From 10 crystals that contain vanadium, a crystal with a density of states near the Fermi level of 1.468 states/eV per atom, within 0.020 states/eV per atom, was sought. Each candidate was calculated individually with RPBE in SIESTA. Before the properties were calculated, each structure had been relaxed at the PBEsol level. For all candidates, the mean atomic mass had been determined previously. The values are listed below.

| candidate | mean atomic mass (u) |
|---|---|
| VO2 (P4_2/mnm) | 28 |
| Nb7V (P2/m) | 88 |
| VRuO3 (R32) | 40 |
| Zr2VN (P6_3/mmc) | 62 |
| VO2 (rutile) | 28 |
| TiVCN (R3m) | 31 |
| TiVO4 (Cmmm) | 27 |
| V6FeAu (Pm-3) | 70 |
| NbVCN (P4/mmm) | 42 |
| VFeO3 (R32) | 31 |

Earlier results for crystals that contain vanadium had shown a tendency for those with a higher mean atomic mass to have a higher density of states near the Fermi level as well, and the search made use of this.

Starting with NbVCN, we obtained 0.555 states/eV per atom. Since the value fell short of the target, the next candidate had a higher mean atomic mass. This was V6FeAu (70 u), which gave 0.990 states/eV per atom. As the last result was too low, the search moved to a higher mean atomic mass and took Nb7V (88 u), giving 1.480 states/eV per atom. This value agreed with the target of 1.468 states/eV per atom within the tolerance, and the crystal was taken as the one sought.